### Selecting from films with (100) faces by minimum direct gap

Among 13 films with (100) faces, we look for a minimum direct gap of 1.917 eV, to within 0.100 eV, running PBEsol in VASP for one candidate after another. Listed below is the mean nearest-neighbour distance for each candidate, taken from earlier calculations.

| candidate | crystal structure | film | mean nearest-neighbour distance (Å) |
|---|---|---|---|
| Bi2SeO2(100) | I4/mmm | 3.9 Å | 2.27 |
| AlGaInBiSb4(100) | I-4 | 12.8 Å | 2.70 |
| Si2CN4(100) | Aea2 | 5.5 Å | 1.46 |
| KCuS2(100) | Cmcm | 5.4 Å | 2.39 |
| ZnCd2SeS2(100) | I-4m2 | 4.1 Å | 2.37 |
| TiAg4S4(100) | I-42m | 5.9 Å | 2.34 |
| AlGa4As4P(100) | I-4m2 | 4.0 Å | 2.37 |
| InAlN2(100) | Pmn2_1 | 4.9 Å | 1.90 |
| Al5Sb3As2(100) | I-4m2 | 4.2 Å | 2.51 |
| MgZn5O6(100) | C2 | 4.8 Å | 1.89 |
| SnSiO4(100) | I-4 | 7.9 Å | 1.68 |
| CsCNO(100) | Pnma | 11.7 Å | 1.67 |
| HfSnS4(100) | P2_1 | 12.4 Å | 2.45 |

The choice is guided by earlier results for films with (100) faces: where the mean nearest-neighbour distance is larger, the minimum direct gap is mostly smaller. First up: AlGa4As4P(100), with a minimum direct gap of 1.499 eV. Below target, so the search moves to a smaller mean nearest-neighbour distance: Bi2SeO2(100) at 2.27 Å gives 1.512 eV. That is too low, so a crystal with a smaller mean nearest-neighbour distance is next: InAlN2(100), whose mean nearest-neighbour distance is 1.90 Å. It gives 0.756 eV. Against expectation, InAlN2(100) lands further from the target. Clearly mean nearest-neighbour distance alone does not decide, and the search continues. Since the result falls short of the target, Si2CN4(100) follows, with a smaller mean nearest-neighbour distance of 1.46 Å, and yields 3.645 eV. Drawing a straight line through the last two points suggests a mean nearest-neighbour distance of roughly 1.72 Å, so SnSiO4(100) (1.68 Å) is next. It gives 3.085 eV. That is too high, so a crystal with a larger mean nearest-neighbour distance is next: MgZn5O6(100), whose mean nearest-neighbour distance is 1.89 Å. It gives 1.851 eV. That matches the target of 1.917 eV, so this is the crystal the search was looking for. Total: six runs.